Searching among crystals of two elements for a crystal with a target band gap

Out of 10 crystals of two elements we seek one whose band gap is 7.182 eV to within 0.200 eV, computing the band gap for one candidate at a time with GLLB-SC in GPAW. The geometries come from a prior relaxation with PBE, a method other than the one used for the properties.

The table gives the known mean atomic mass of all candidates.

\begin{tabular}{lr}
\hline
candidate & mean atomic mass (u) \\
\hline
AgBr (zinc blende) & 93.89 \\
Ta2O5 (Cmmm) & 63.13 \\
ZrO2 (Pnma) & 41.07 \\
RuSe2 (Pa-3) & 86.34 \\
BaSe (rock salt) & 108.15 \\
Zr3N4 (Fd-3m) & 47.10 \\
ZnCl2 (rutile) & 45.43 \\
MgF2 (fluorite) & 20.77 \\
SnO2 (P4\_2/nmc) & 50.24 \\
Ga2O3 (R3m) & 37.49 \\
\hline
\end{tabular}

Earlier results for crystals of two elements show that those with a higher mean atomic mass mostly have a smaller band gap. This guides the choice of the next candidate.

The first candidate is Ta2O5, with a band gap of 4.400 eV.

The value is too low. We move to a lower mean atomic mass and take ZrO2 (41.07 u), which gives 7.477 eV.

A straight line through the last two results puts the target at a mean atomic mass of about 43.18 u. Of the remaining candidates, ZnCl2 comes nearest (45.43 u), and it gives 5.091 eV.

The search ends here without a match. From the results so far and the rule that guided the search, the wanted crystal should have a mean atomic mass between 41.07 u and 45.43 u, but none of the untried candidates falls in that range. The closest result was that of ZrO2, with 7.477 eV.